Our goal is a crystal with a change in volume per atom of 4.4 %, allowing 0.3 % either way. There are 13 chlorine-doped crystals that contain boron to choose from, and each calculation, done with PBEsol in VASP, covers one of them. Earlier calculations give the distance to the site's neighbours for each candidate, as listed here.

```
candidate   crystal structure                      defect  mean distance to neighbours (Å)
HfTaB2                 P4/mmm  Cl-doped, cell of 32 atoms                           2.4487
Ta3Nb3B4C2              P-3m1  Cl-doped, cell of 36 atoms                           2.5458
BAs               zinc blende  Cl-doped, cell of 54 atoms                           2.3056
MnB2                   P6/mmm  Cl-doped, cell of 24 atoms                           2.3057
LiB3C3                   Amm2  Cl-doped, cell of 28 atoms                           2.0070
HfB2                   P6/mmm  Cl-doped, cell of 24 atoms                           2.1595
TiWBSe                  P-6m2  Cl-doped, cell of 32 atoms                           2.7950
MoB2                   P6/mmm  Cl-doped, cell of 24 atoms                           2.3752
LiBO2                  P2_1/c  Cl-doped, cell of 32 atoms                           1.8981
BaIr2B2                I4/mmm  Cl-doped, cell of 25 atoms                           2.7107
BN                zinc blende  Cl-doped, cell of 32 atoms                           1.9854
WB2                  P6_3/mmc  Cl-doped, cell of 48 atoms                           2.2773
Co2B                   I4/mcm  Cl-doped, cell of 24 atoms                           2.2496
```

For chlorine-doped crystals that contain boron, earlier results show the distance to the site's neighbours and the change in volume per atom mostly moving in opposite directions, so a larger distance to the site's neighbours suggests a smaller change in volume per atom. That guides our choice.

Our first calculation is for Cl-doped LiB3C3, and it gives a change in volume per atom of 5.4 %. Too high a result points to a larger distance to the site's neighbours, and Cl-doped HfB2, at 2.1595 Å, is calculated next, yielding 4.8 %. A linear estimate from the last two results suggests a distance to the site's neighbours of roughly 2.2612 Å. We take Cl-doped Co2B, whose distance to the site's neighbours of 2.2496 Å is nearest, and get 4.3 %. So this crystal is the one we were looking for.